### Volume per atom of In2O3 (R-3c) as a function of biaxial strain in the (0001) plane

The aim here is to find the biaxial strain in the (0001) plane at which In2O3 (R-3c) has a volume per atom of 13.163 Å³, within 0.020 Å³. The volume per atom was calculated with PET-OMat-S+D3(BJ) in UPET. Runs could be performed only at -2, -1, 0, +1 and +2 %.

At 0 %, the first calculation yields 13.042 Å³. Our value is too low. We know that stretching a crystal usually gives it more volume, so the next setting to try is +1 %, and it yields 13.169 Å³. This is within the tolerance, so the search is complete.